The question: which of 8 sheets that contain tellurium has an electron affinity of 4.17 eV, within 0.02 eV? We calculate the electron affinity with vdW-DF-cx in SIESTA 5.4.2, one candidate at a time.

For reference, these are the mean nearest-neighbour distances of the candidates from earlier calculations.

```
candidate                   form  mean nearest-neighbour distance (Å)
MoTe2                   3 layers                                2.744
MoTeSe                  2 layers                                2.624
GeSnSb4Te8          single layer                                3.027
Bi2TeSe2    parallel, Se over Te                                2.970
MnBi2Te4                2 layers                                3.000
GeBi2Te4                2 layers                                3.048
InTe                single layer                                2.829
GaTe                single layer                                2.577
```

Among sheets that contain tellurium, a larger mean nearest-neighbour distance mostly goes with a larger electron affinity, according to earlier results. That helps us pick the next candidate. The first candidate is MoTe2, and its electron affinity comes out as 4.02 eV. Too low, so we move to a larger mean nearest-neighbour distance and try InTe (2.829 Å), which gives 3.76 eV. The result for InTe moved away from the target, against the rule of thumb, so the mean nearest-neighbour distance is not all that counts. We carry on with the search. Since the result is below the target, we pick MnBi2Te4, with a larger mean nearest-neighbour distance of 3.000 Å. Result: 4.05 eV. The value is too low. Going to a larger mean nearest-neighbour distance, the next candidate is GeBi2Te4 at 3.048 Å, giving 4.18 eV. This crystal meets the target, and we stop after four runs.